**Exercise: adjusting the strain along [111] under uniaxial stress to set the volume per atom of Li3Ga (Fm-3m)**

We look for the strain along [111] under uniaxial stress that brings the volume per atom of Li3Ga (Fm-3m) to 16.24 Å³, with a tolerance of 0.01 Å³, using PBE calculations in GPAW. Calculations are possible at -1, -0.5, 0, +0.5 and +1 %, but not at any setting in between.

At +1 %, the first calculation gives 16.36 Å³. The value so far is too high. Since stretching a crystal usually gives it more volume, the next setting should be +0.5 %, which gives 16.30 Å³. A linear estimate from the last two runs puts the target at about 0.00 %. The nearest setting we can use is 0 %, giving 16.24 Å³. The target of 16.24 Å³ is met within the tolerance, and the search ends here.